This search looks for the pressure at which CoNi2Cu2 (R3m) has a mean nearest-neighbour distance of 2.416 Å, within 0.002 Å. Each run uses PBEsol in the unnamed code. Runs are available only at 0, 5, 10 and 15 GPa.

The search starts at 5 GPa. The result is 2.430 Å. So far the result is too high. Because pressure usually brings the atoms closer together, the search moved to 15 GPa. That run gave 2.401 Å.

A straight line through the last two runs reaches the target at about 9.8 GPa. The nearest available setting is 10 GPa. It gives 2.415 Å. The search finished after three runs. The last result is within the tolerance.